From 9 crystals that contain caesium, a crystal is to be identified whose electronic permittivity is 3.5, within 0.1. The electronic permittivity is obtained one candidate at a time from PBEsol calculations in the unnamed plane-wave code. For each candidate, the band gap has already been calculated. The values are as follows.

```
candidate	structure	band gap (eV)
Cs4BrCl3	Im-3m	4.9
Cs5RbI6	P-3m1	3.9
CsAg2ICl2	P2_1/m	2.2
CsKAg4IBrCl4	Pm	2.1
CsCl	CsCl type	5.2
Cs2SiF6	Fm-3m	7.2
Cs4Sn4BrCl11	Pm	2.9
Cs3Rb3IBr2Cl3	Cmm2	4.1
Cs2LiGaH4F2	C2/m	2.3
```

The choice is guided by earlier results for crystals that contain caesium: where the band gap is larger, the electronic permittivity mostly takes a smaller value. The first crystal calculated is Cs2LiGaH4F2, with a result of 3.2. To raise the result, the search moves to a smaller band gap: CsKAg4IBrCl4, with 2.1 eV, gives 3.5. As this agrees with the target value of 3.5 within the tolerance, this crystal is the one sought.